This page records a search for the biaxial strain in the (010) plane that brings the density of LiCuS2 (Pnnm) to 3.690 g/cm³ (tolerance 0.008 g/cm³), using PBEsol in VASP. Runs are possible at -4.5, -3, -1.5 and 0 % and at no other settings.

I began with 0 % and got 3.527 g/cm³. The result so far is too low. Since stretching a crystal usually lowers its density, I moved to −1.5 %, which gives 3.583 g/cm³.

The linear estimate from the last two points is about −4.4 %. I ran the closest available setting, −4.5 %, and got 3.694 g/cm³. That is close enough to 3.690 g/cm³, so I ended the search here.

Below is the full list of runs, in the same order as I carried them out.

```
strain (%)	density (g/cm³)
0	3.527
-1.5	3.583
-4.5	3.694
```